This section looks for a crystal among 15 crystals that contain selenium whose volume per atom is 21.66 Å³, give or take 0.60 Å³. Candidates are calculated one by one with PBE in the unnamed plane-wave code.

The candidates and their known mean atomic mass are as follows.

\begin{tabular}{lrr}
\hline
candidate & structure & mean atomic mass (u) \\
\hline
Si3SnSe4 & Pm-3m & 64.9 \\
Ge2SnSe3 & P-3m1 & 83.5 \\
BaCd3Se4 & P-4m2 & 98.8 \\
Be4Se & P-4m2 & 23.0 \\
Be3B2Se & P6/mmm & 21.3 \\
Ga2GeSe2 & P-3m1 & 74.0 \\
SbSe5 & P-3m1 & 86.1 \\
PtSe2 & rutile & 117.7 \\
YSe3 & I4/mmm & 81.5 \\
Zn3BeSe4 & P-43m & 65.1 \\
BSe & I4/mcm & 44.9 \\
Pd2PtSe6 & P-31m & 98.0 \\
ScInTeSe & Immm & 91.6 \\
ZnBe4Se & P3m1 & 30.1 \\
Pd3PtSe8 & P-1 & 95.5 \\
\hline
\end{tabular}

For crystals that contain selenium, a higher mean atomic mass has mostly gone along with a larger volume per atom in earlier results. That trend guides which candidate to try.

First up is Ga2GeSe2, which gives 25.57 Å³. The last result is too high, which points to a crystal with a lower mean atomic mass. For BSe, with 44.9 u, we get 16.70 Å³. A linear estimate through the two most recent results gives a mean atomic mass of about 61.2 u. Of the candidates still available, Si3SnSe4 lies nearest at 64.9 u, and its result is 21.32 Å³. This crystal fits the target of 21.66 Å³, which ends the search.